# HfN (rock salt): setting the lattice parameter a by changing the share of N replaced by C

At which share of N replaced by C does the lattice parameter a of HfN (rock salt) reach 3.2687 Å, within 0.0040 Å? Calculations with PBE in Quantum ESPRESSO 7.5 answer this. Only the values 0, 33.3, 66.7 and 100 % can be sampled in the calculations.

We start at 0 %. The result is 3.2096 Å.

Run one used the outermost setting, and the value came out too low. The remaining settings are all on one side. The search moved to 66.7 %. This run gave 3.2677 Å.

This value is close enough to the target. The search is complete after two runs.